r2SCAN calculations in VASP 6.6.1 are used to find the biaxial strain in the (110) plane at which ZrHfNbN3 (I4mm) has a mean nearest-neighbour distance of 2.202 Å, to within 0.002 Å. Calculations can be done at -2, -1, 0, +1 and +2 % only.

First run at +1 %: 2.211 Å. The value so far is too high. Since stretching a crystal usually moves its atoms apart, the next setting is 0 %, which gives 2.203 Å. Result at 0 %: 2.203 Å, which meets the target.